Here the task is to find which biaxial strain in the (001) plane gives Al2NiCu (P4/mmm) a maximum zone-centre phonon frequency without LO shift of 370 cm⁻¹, within 2 cm⁻¹, and PBEsol calculations in VASP do the work. Now, runs can be done at 0, +1.2, +2.4 and +3.6 %, but not at any other setting.

We start at 0 %, which gives 359 cm⁻¹. An extreme setting was tried first, and its value is too low. The search therefore moves to the remaining side, starting with +2.4 %, which yields 380 cm⁻¹.

Following a straight line through the last two results lands us near +1.3 %. Running at the closest setting, +1.2 %, we get 369 cm⁻¹. That is close enough, and with three runs made the search is finished.